**Tuning of the volume per atom of Si4Ge (R3m) by strain along [11-20] under uniaxial stress**

At which strain along [11-20] under uniaxial stress does the volume per atom of Si4Ge (R3m) come to 20.437 Å³, within 0.010 Å³? This is answered by PBEsol calculations carried out in VASP 6.6.1. Calculations can be carried out only at -2.25, -1.5, -0.75 and 0 %.

The first run, at 0 %, gives 20.525 Å³. It is known that stretching a crystal usually gives it more volume. With the current value too high, −0.75 % was therefore chosen next, and 20.438 Å³ was obtained. With this, 20.437 Å³ is matched within the tolerance after two runs, and the search is closed.